The aim was to identify, among 12 crystals of space group R-3m, a crystal whose band gap equals 4.095 eV to within 0.080 eV. Calculations at the HSE06 level were run with VASP for one candidate at a time. The calculations were based on structures relaxed in advance with r2SCAN+rVV10. The table below gives the previously known mean atomic mass of each candidate.

```
candidate    mean atomic mass (u)
Pb4Sb2Te2S5                 114.4
Tl2O                        141.6
Pb4As2Te2S5                 107.2
CoCl2                        43.3
AlSiTe                       60.9
GeSb2Te4                    118.1
InS                          73.4
SnBiSbTe4                   137.1
Pb4P2Te2S5                  100.5
Sc2Te2Se                     84.8
GaS                          50.9
AlS                          29.5
```

The selection is guided by earlier results for crystals of space group R-3m, in which a higher mean atomic mass mostly went with a smaller band gap.

The first candidate was Tl2O, for which a band gap of 1.006 eV was obtained. Since the last result was too low, a candidate with a lower mean atomic mass was taken. For CoCl2 (43.3 u), 4.086 eV was obtained. The search was concluded with CoCl2, whose value of 4.086 eV meets the target of 4.095 eV. Altogether, two runs were needed.